Search over biaxial strain in the (0001) plane for a target volume per atom of Mo2SeS3 (P-3m1)

It is to be determined at which biaxial strain in the (0001) plane the volume per atom of Mo2SeS3 (P-3m1) is 18.52 Å³, with a tolerance of 0.04 Å³. LDA calculations in SIESTA are used for this. The runs are limited to 0, +1, +2 and +3 %, and no other settings can be calculated.

A first run was made at 0 %, giving 17.65 Å³.

The value obtained so far is too low. Since stretching a crystal usually gives it more volume, the next run is made with +2 %, which gives 18.22 Å³.

A linear estimate from the last two runs places the target near +3.1 %. The closest available setting is +3 %, where 18.51 Å³ was obtained.

The tolerance is met, so the search is ended here.